## Screening sheets that contain zirconium by electron affinity

Among 10 sheets that contain zirconium, which one reaches an electron affinity of 6.436 eV, within 0.030 eV? We calculate the electron affinity with r2SCAN in VASP 6.6.1, candidate by candidate. Structure relaxation was done separately, with PBE+D3(BJ). Earlier calculations give the band gap of each candidate. The table lists these values.

```
candidate                   form  band gap (eV)
ZrNCl                   3 layers            2.1
ZrSnS4                  3 layers            0.4
Zr2Hf2Se3S5         single layer            0.9
ZrHf2S6                 2 layers            1.4
ZrS2         parallel, S over Zr            1.2
ZrTiN2Cl2           single layer            1.5
ZrSnSe3S            single layer            1.1
ZrHf2Se3S3          single layer            1.0
ZrP2H2O6                2 layers            4.9
ZrSe2                   4 layers            0.5
```

Earlier results for sheets that contain zirconium show a trend. Those with a larger band gap mostly have a smaller electron affinity. We use this to guide the choice.

We start with Zr2Hf2Se3S5. The result is 5.256 eV. Below the target, so we move to a smaller band gap. ZrSnS4 (0.4 eV) yields 6.421 eV. This is the crystal we were looking for. Its result matches the target, 6.436 eV.